# CuAg2Sn (P3m1): solving for the pressure at a wanted lattice parameter a

Calculations with r2SCAN in VASP 6.6.1 were used to find the pressure at which the lattice parameter a of CuAg2Sn (P3m1) is 2.988 Å, within 0.004 Å. Only 0, 2.5, 5 and 7.5 GPa can be run, and nothing in between.

At 0 GPa the result is 3.076 Å.

The last value is too high, and pressure usually shortens the lattice parameters. The next setting is therefore 5 GPa, with a result of 3.012 Å.

A straight line through the last two runs hits the target at about 6.9 GPa. The nearest available setting is 7.5 GPa, which gives 2.987 Å.

This meets the target within the tolerance. Total: three runs.